The question is which of 11 crystals of space group Pm has a band gap of 1.0 eV, within 0.1 eV. It is answered by calculating the band gap of the candidates one by one, with GLLB-SC in GPAW. Before these calculations, the crystal structures had been relaxed with PBE+D3(BJ). The table below gives the known mean atomic mass of all candidates.

```
candidate       mean atomic mass (u)
W2SeS3                            90
Mo4Te3Se2S3                       85
ZrHfSeS3                          74
WMoSeS3                           76
Mo4TeSe6S                         85
TaVSe5                            90
Bi4Sb4Te6Se3S3                   121
Al8Se5S3                          44
Mo4Se3S5                          65
Hf2PS2Cl                          81
Sb2Te2Se                         116
```

In earlier results for crystals of space group Pm, crystals with a higher mean atomic mass mostly showed a smaller band gap. Candidates are therefore picked with this trend in mind. The calculation is first made for Bi4Sb4Te6Se3S3, giving 0.6 eV. A lower mean atomic mass should bring the value up, so Sb2Te2Se is chosen, with 116 u. Its result is 0.2 eV. The result for Sb2Te2Se has moved away from the target, against the rule of thumb. So mean atomic mass is not all that counts, and the search is continued. A lower mean atomic mass should bring the value up, so Mo4Te3Se2S3 is chosen, with 85 u. Its result is 1.0 eV. This result lies within the tolerance, and the search among the crystals is stopped here after three runs.